At which share of Si replaced by Ge does SiO2 (P1) have a mean nearest-neighbour distance of 1.638 Å, within 0.004 Å? This is determined with r2SCAN+D3(BJ)-ATM calculations in the unnamed code. Calculations can be set up at 0, 25, 50 and 100 % and at no other settings.

At 100 %, the result is 1.738 Å.
The first run already used a setting at the end of the range, and its value came out too high. That leaves only the settings on one side of it, so the next run uses 50 %. It gives 1.645 Å.
The last step went the right way but not far enough. The next run, at 25 %, gives 1.624 Å.
Look at 25 % and 50 %. No other setting lies between them. The target of 1.638 Å falls between their results. But both results miss the tolerance. So the search ends with 50 % as the closest, at 1.645 Å. Drawing a straight line between the two results gives about 42 %.